We search for the pressure that brings the minimum direct gap of LaAlO3 (R-3c) to 5.543 eV within 0.008 eV, using HSE06 in VASP. We relax all structures with PBEsol before these calculations. The available runs cover 0, 3, 6 and 12 GPa and no settings in between.

The first run, at 12 GPa, gives 5.430 eV.

The search opens at the extreme end of the range, and the result there is too low. That leaves settings on one side only. We run 6 GPa next and obtain 5.509 eV.

From the last two runs, a linear estimate gives about 3.4 GPa. The closest setting is 3 GPa, and it gives 5.547 eV.

That result meets the tolerance, and the search ends after three runs.